### Selection from crystals that contain manganese by mean nearest-neighbour distance

For 8 crystals that contain manganese, the aim was to find one with a mean nearest-neighbour distance of 2.605 Å, within 0.020 Å. The mean nearest-neighbour distance was obtained one candidate at a time, with MACE-MPA-0 in MACE.

Below, each candidate is given with its mean atomic mass, which was known in advance.

<table>
<tr><th>candidate</th><th>mean atomic mass (u)</th></tr>
<tr><td>Y2MnCrO6 (P-6m2)</td><td>38.07</td></tr>
<tr><td>MnAlCdCu (P4mm)</td><td>64.47</td></tr>
<tr><td>LaMnFe (Imma)</td><td>83.23</td></tr>
<tr><td>VMn2Si (Heusler)</td><td>47.23</td></tr>
<tr><td>CaMn2Si4O12 (C2)</td><td>23.91</td></tr>
<tr><td>Mn3Co3Pt2 (P4mm)</td><td>91.47</td></tr>
<tr><td>Mn3Si (P6_3/mmc)</td><td>48.22</td></tr>
<tr><td>MnGa4FeO8 (F-43m)</td><td>36.98</td></tr>
</table>

Among crystals that contain manganese, earlier results indicate that the mean nearest-neighbour distance is mostly larger where the mean atomic mass is higher. This served as a guide in the search. The first calculation was done for MnGa4FeO8 and gave a mean nearest-neighbour distance of 2.035 Å. Too low, so the search moved to a higher mean atomic mass, choosing MnAlCdCu at 64.47 u. It gave 2.632 Å. To bring the result down, VMn2Si was taken next, as its mean atomic mass of 47.23 u is lower. It gave 2.461 Å. To bring the result up, Mn3Si was taken next, as its mean atomic mass of 48.22 u is higher. It gave 2.470 Å. The search has been stopped without a match. From the results so far and the rule that guided the search, the wanted crystal should have a mean atomic mass between 48.22 u and 64.47 u, but none of the untried candidates falls in that range. The closest result was that of MnAlCdCu, with 2.632 Å.